Which of the films with (001) faces has the wanted electron affinity

Calculations in SIESTA 5.4.2 with LDA give the electron affinity of one candidate at a time. The search covers 11 films with (001) faces. The target is 4.267 eV, within 0.100 eV. Each crystal structure was first relaxed with r2SCAN, then used in these calculations.

The band gap of every candidate is known from earlier calculations. Here they are.

| candidate | crystal structure | film | band gap (eV) |
|---|---|---|---|
| In2O3(001) | C2/m | 6.6 Å | 0.7 |
| MgTe(001) | rock salt | 9.0 Å | 0.4 |
| TiO2(001) | rutile | 5.9 Å | 2.6 |
| Na3SbS4(001) | I-43m | 17.8 Å | 1.9 |
| KTcO4(001) | I4_1/a | 12.6 Å | 3.4 |
| YNbO4(001) | P2/c | 7.9 Å | 3.5 |
| Ge2SnO6(001) | C2/c | 7.9 Å | 0.9 |
| Si3Sn(001) | Cmcm | 8.0 Å, H-capped | 1.1 |
| Al4GeO8(001) | C2/m | 15.1 Å | 2.0 |
| MgHf2O5(001) | Cmcm | 5.2 Å | 3.4 |
| LiNbO3(001) | C2/c | 19.6 Å | 2.6 |

For films with (001) faces, earlier results help. When the band gap is larger, the electron affinity is mostly smaller. The choice follows this trend. We start with Al4GeO8(001). The result is 4.917 eV. The value is above the target. Next is TiO2(001), with a larger band gap of 2.6 eV. It gives 4.237 eV. The result matches 4.267 eV within the tolerance. The search among the crystals stops here.